## Screening crystals of space group P1 for a target Debye temperature

Task: find which of 15 crystals of space group P1 has a Debye temperature of 161.61 K, within 9.00 K. Debye temperature calculated one candidate at a time with PET-OMat-S+D3(BJ) in UPET 0.3.1. From earlier calculations, mean nearest-neighbour distance is already available for each candidate:

| candidate | mean nearest-neighbour distance (Å) |
|---|---|
| Rb2Au2I3Cl3 | 2.6321 |
| Cd2GeSnAsP3 | 2.4275 |
| GaIn3S6 | 2.3552 |
| AlGaInAs3 | 2.4824 |
| Al7Sb3As3P | 2.4710 |
| MgZn2HgSe2S2 | 2.4057 |
| Mg5Zn3Te2Se6 | 2.5162 |
| Rb2Au2ICl5 | 2.5622 |
| Hf3Si6Ge3N16 | 1.7727 |
| Ga4InAs2P3 | 2.3987 |
| Te7Se5 | 2.6345 |
| InCuTeS | 2.4099 |
| ZnCd4HgSe5S | 2.5440 |
| In2Cu2TeSeS2 | 2.3885 |
| Ga12BiSb2As3P6 | 2.4097 |

Earlier results for crystals of space group P1 show that a larger mean nearest-neighbour distance mostly goes with a lower Debye temperature. This guides the choice of candidates here.

Start with Ga12BiSb2As3P6: 311.71 K. Too high, so the search moves to a larger mean nearest-neighbour distance. Te7Se5, with 2.6345 Å, gives 163.18 K. Accepted as the crystal looked for. Total: two runs.